### Finding the strain along [0001] under uniaxial stress that gives In3NiPd (P3m1) a chosen mean nearest-neighbour distance

My aim was to find the strain along [0001] under uniaxial stress for which the mean nearest-neighbour distance of In3NiPd (P3m1) comes to 2.6609 Å with an accuracy of 0.0020 Å. I did this with PBEsol in VASP. Runs were possible only at -1.5, -0.75, 0, +0.75 and +1.5 %, so I had to choose from these values.

I began with a run at 0 %, which gave 2.6805 Å. The value so far was too high. Since stretching a crystal usually moves its atoms apart, I moved to -1.5 %, which gave 2.6598 Å. Because this result is within the tolerance of the target, I did not need any further runs. From an interpolation between the runs, 2.6609 Å itself would be reached at about -1.420 %.